Which pressure gives ZnSe (zinc blende) a maximum zone-centre phonon frequency without LO shift of 206.09 cm⁻¹, within 0.50 cm⁻¹, is the question here, and calculations with optB88-vdW in CP2K settle it. Runs are available at 0, 0.5, 1 and 2 GPa and at no other settings.

The search starts at 0.5 GPa, where the result is 198.22 cm⁻¹.

We need a second point to find the direction, as the result is too low. At 0 GPa, the calculation yields 195.40 cm⁻¹.

A linear estimate places the target at about 1.90 GPa. Taking the nearest available setting, 2 GPa, we obtain 206.28 cm⁻¹.

The value now falls within the tolerance, which ends the search after three runs.